# A target maximum zone-centre phonon frequency without LO shift among crystals of space group P-3m1

This entry looks for a maximum zone-centre phonon frequency without LO shift of 716 cm⁻¹, to within 10 cm⁻¹, among 8 crystals of space group P-3m1, calculating one candidate at a time with HSE06 in the unnamed plane-wave code.

The table below collects the bulk modulus of each candidate, known from previous calculations.

\begin{tabular}{lr}
\hline
candidate & bulk modulus (GPa) \\
\hline
Zr2VC3 & 264.31 \\
ZrNbC2 & 282.23 \\
Y2S3 & 71.70 \\
AlCo2Ge2 & 156.04 \\
AlGa2Co2 & 157.15 \\
Y3Mg2Al & 51.72 \\
Zr3C2 & 150.58 \\
Al3Co2 & 155.94 \\
\hline
\end{tabular}

Previous data on crystals of space group P-3m1 link a higher bulk modulus to a higher maximum zone-centre phonon frequency without LO shift in most cases, and that steers which candidate comes next.

Y2S3 is calculated first and gives 309 cm⁻¹.

With the value too low, Zr2VC3 comes next for its higher bulk modulus of 264.31 GPa, and it gives 674 cm⁻¹.

Too low. Next is ZrNbC2, which has a higher bulk modulus (282.23 GPa), giving 710 cm⁻¹.

Close enough to 716 cm⁻¹. This crystal is the one, found after three runs.